This record follows a search for the shear strain between [1-100] and [0001] that brings the band gap of AlSb (wurtzite) to 1.49 eV, within 0.01 eV. All runs used G0W0@PBE in VASP 6.6.1. Before these calculations, all structures had been relaxed with PBEsol. Results can be looked up for the settings 0, +1.5, +3 and +4.5 %, but not for any intermediate setting.

Starting at +1.5 %, we obtain 1.62 eV. The result is above the target. A single run does not tell us the direction, so a second one follows at 0 %, giving 1.64 eV. Wrong direction. The next run is on the other side, at +3 %, and gives 1.58 eV. We are closer but not yet there, so the next run goes further, to +4.5 %, and gives 1.49 eV. The result lies within the tolerance, and no further runs are needed.